## Target Young's modulus within crystals of space group R-3m

This search goes through 10 crystals of space group R-3m looking for a Young's modulus of 57 GPa (tolerance 10 GPa). Each candidate is calculated on its own, using PBE in the unnamed plane-wave code.

Below is the mean nearest-neighbour distance per candidate, as found in earlier calculations.

```
candidate	mean nearest-neighbour distance (Å)
YSc4N5	2.288
Al2AsP	2.568
Sb	2.950
MgZn3Sn2O8	2.032
Sc3In2N5	2.276
Mg2Al3InS8	2.460
Y2ScGaN4	2.302
TiTaN2	2.157
CsS2O6	1.850
Ti6NbN7	2.129
```

Earlier results for crystals of space group R-3m show that those with a larger mean nearest-neighbour distance mostly have a lower Young's modulus, which helps pick the next candidate.

We started with CsS2O6. Its Young's modulus comes out at 151 GPa. Too high, so we chose MgZn3Sn2O8, with a larger mean nearest-neighbour distance of 2.032 Å. It gives 138 GPa. Since the value exceeds the target, the next candidate is TiTaN2, whose mean nearest-neighbour distance is larger at 2.157 Å. Its result is 412 GPa. Not what the rule of thumb predicted: TiTaN2 is further off. Mean nearest-neighbour distance isn't everything here. On to the next. Since the value exceeds the target, the next candidate is Sb, whose mean nearest-neighbour distance is larger at 2.950 Å. Its result is 57 GPa. That settles it: this is the crystal we were looking for.